# Strain along [0001] under uniaxial stress and the mean nearest-neighbour distance of Hf2CN (R-3m)

The task is to find the strain along [0001] under uniaxial stress at which the mean nearest-neighbour distance of Hf2CN (R-3m) reaches 2.2627 Å, within 0.0005 Å. LDA calculations in GPAW provide the answer. The setup permits calculations at 0, +1, +2 and +3 % and at no other settings.

We start at 0 % and obtain 2.2592 Å. The current result is too low, and stretching a crystal usually moves its atoms apart. The search therefore tries +1 % next and obtains 2.2625 Å. That meets the target of 2.2627 Å within the tolerance, and the search stops.